We determine the pressure at which the Fermi velocity of NiAgAsCl (R3m) reaches 3.988 ×10⁵ m/s, within 0.060 ×10⁵ m/s, using r2SCAN calculations in VASP. Prior to these calculations, the structures were relaxed with PBEsol. Calculations are available only at 0, 5, 10 and 20 GPa.

Starting at 0 GPa, we obtain 2.798 ×10⁵ m/s.

Because the first run, at the end of the range, produced a value below the target, the search continued on the only side left. The run at 5 GPa gave 3.124 ×10⁵ m/s.

A straight line through the last two runs reaches the target at about 18.3 GPa. The nearest available setting, 20 GPa, gives 3.985 ×10⁵ m/s.

This value falls within the tolerance, and no further runs are needed.